Which of 11 crystals of four elements comes to a formation energy of −1.800 eV/atom, within 0.070 eV/atom? Calculations with r2SCAN in VASP, made one candidate at a time, answer this. For each candidate, the mean nearest-neighbour distance was already available from earlier calculations. These values are as follows.

```
candidate    structure  mean nearest-neighbour distance (Å)
Sc2PbB2S7          R32                                2.039
VCuCl2F           P2/m                                2.251
Cu3Au3Sn5Bi       P3m1                                2.696
Al6Sb3AsP2          Cm                                2.462
TiAl4Co6Mo      I4/mmm                                2.460
SrAl2PbO6       P4/mmm                                2.034
LiGaNi3Cu3        Amm2                                2.479
TiPbBi2O6         Pmm2                                2.074
Zn4Te2SeS         C2/m                                2.643
Zn3CdHg2S6          P1                                2.388
Si3Ge3SnC          R3m                                2.189
```

For crystals of four elements, earlier results indicate that the formation energy is mostly higher where the mean nearest-neighbour distance is larger. I chose the candidates accordingly. A first calculation for SrAl2PbO6 gave −2.470 eV/atom. The value was too low. Si3Ge3SnC has a larger mean nearest-neighbour distance (2.189 Å) and gave 0.288 eV/atom. I estimated the required mean nearest-neighbour distance at about 2.072 Å with a straight line through the last two points. TiPbBi2O6, at 2.074 Å, was the closest match left and gave −1.783 eV/atom. With this result inside the tolerance, this crystal is the one sought, found after three runs.